What strain along [001] under uniaxial stress brings BN (Fmm2) to the wanted band gap

We look for the strain along [001] under uniaxial stress that brings the band gap of BN (Fmm2) to 3.497 eV, allowing a deviation of 0.010 eV. Each run uses rev-vdW-DF2 in VASP 6.6.1. Runs are possible at -3, -2, -1 and 0 % and at no other setting.

The first run, at 0 %, gives 3.352 eV. Next comes −1 %, which gives 3.423 eV. It is chosen because the first run, made at the extreme setting, gave a value that was too low, so only settings on the opposite side are left to try.

A straight line through the last two runs reaches the target at about −2.0 %. The nearest available setting is −2 %, which gives 3.497 eV. No more runs are needed, since this result is within the tolerance of the target.